We determine at what strain along [010] under uniaxial stress the density of NaCrTeS4 (P2/m) comes to 3.37 g/cm³ within a tolerance of 0.01 g/cm³. The calculations are carried out with PBE in VASP 6.6.1. Only the settings -4.5, -3, -1.5 and 0 % are admissible in the runs, which means that the search proceeds over these values alone.

Starting at -3 %, we obtain 3.34 g/cm³.

As the current result is too low and stretching a crystal usually lowers its density, the search continues on the side this indicates, with -4.5 %. That run gives 3.37 g/cm³. That is close enough to the target, so the search stops at this point, having taken two runs.